# Finding the strain along [0001] under uniaxial stress at which Ga3AlN4 (P3m1) reached a chosen band gap

This search looked for the strain along [0001] under uniaxial stress that gave Ga3AlN4 (P3m1) a band gap of 1.980 eV, within 0.010 eV. The band gap was calculated with PBEsol, using GPAW. Calculations could be done only for the settings -1, 0, +1 and +2 %, and no values between or beyond these were available.

A first run was made at 0 %. It gave 2.166 eV.

The value was above the target. Since one run could not show the direction, a second run was made at +2 %, which gave 1.981 eV. Since this lay within the tolerance, no further runs were needed, and two runs had been made in total.